We searched 11 crystals of space group Pmm2 for a band gap of 0.900 eV (within 0.100 eV). The band gap of each candidate was computed in turn with PBEsol in VASP. We used structures that had previously been relaxed with PBE. For guidance we list the known mean atomic mass of each candidate:

\begin{tabular}{lr}
\hline
candidate & mean atomic mass (u) \\
\hline
SrZr2PbO6 & 57.33 \\
SrTi2PbO6 & 48.65 \\
In3Cu2Ag2Sn & 100.75 \\
ScZr2V & 69.59 \\
Mg2CdHgSe4 & 84.69 \\
Si7Sn & 39.41 \\
ScHf2V & 113.22 \\
Y2AlGaN4 & 41.32 \\
SiGeSn2 & 84.53 \\
Zr3SiO8 & 35.81 \\
AlInAsP & 61.92 \\
\hline
\end{tabular}

Earlier results for crystals of space group Pmm2 show that those with a higher mean atomic mass mostly have a smaller band gap, and we use this to guide the choice among them.

We begin with SiGeSn2, whose band gap comes out at 0.000 eV.

To bring the result up, we pick a crystal with a lower mean atomic mass, namely AlInAsP (61.92 u), and obtain 0.831 eV.

The result falls within the tolerance, so this is the crystal the search was after.